# Selecting among crystals that contain caesium by band gap

This search covered 11 crystals that contain caesium and sought a band gap of 6.013 eV, within 0.200 eV. Each candidate was calculated individually with HSE06 using VASP 6.6.1. The crystal structures had been relaxed with PBE before these calculations. For all candidates, the mean atomic mass was available beforehand and is listed below.

| candidate | structure | mean atomic mass (u) |
|---|---|---|
| CsRbHgPdI6 | P4_2/mmc | 128.68 |
| Cs2Pb2I3Br3 | Pmmm | 130.06 |
| Cs2SnI3Cl3 | Fmm2 | 96.84 |
| CsMgI3 | P6_3/mmc | 107.58 |
| Cs2CdF4 | I4/mmm | 64.89 |
| CsBr | CsCl type | 106.41 |
| CsRbScInF6 | F-43m | 49.21 |
| CsRbCl8 | Pc | 50.20 |
| CsTlI3 | Fm-3m | 143.60 |
| Cs2PbCl6 | Fm-3m | 76.19 |
| Cs3KCl4 | Pm-3m | 72.45 |

Candidates were chosen according to earlier findings for crystals that contain caesium, in which a higher mean atomic mass mostly accompanied a smaller band gap. We began with CsRbHgPdI6, which gave 1.890 eV. To raise the result, we selected Cs2CdF4, whose mean atomic mass of 64.89 u was lower, and obtained 6.009 eV. This crystal was therefore identified as the one sought, and the search ended after two runs.